Finding the thickness of a film with (11-20) faces that gives MgZnCdO3 (P3m1) a chosen band gap

The band gap of MgZnCdO3 (P3m1) should come to 1.135 eV, within 0.020 eV. The question is which thickness of a film with (11-20) faces achieves this. Runs with PBEsol in VASP are used to find out. Only 5, 6.6, 8.3 and 10 Å can be used. Other settings are not available for runs.

The first run is at 5 Å. It gives 1.532 eV. Run one sat at the edge of the available settings. It came out too high. The remaining candidates all lie on one side. Next is 8.3 Å. Its value is 1.198 eV. Right direction, too small a step. The search continues at 10 Å. It gives 1.121 eV. The target is met. The search ends here, after three runs.

All runs are collected below. The order is the order of calculation.

| thickness (Å) | band gap (eV) |
|---|---|
| 5 | 1.532 |
| 8.3 | 1.198 |
| 10 | 1.121 |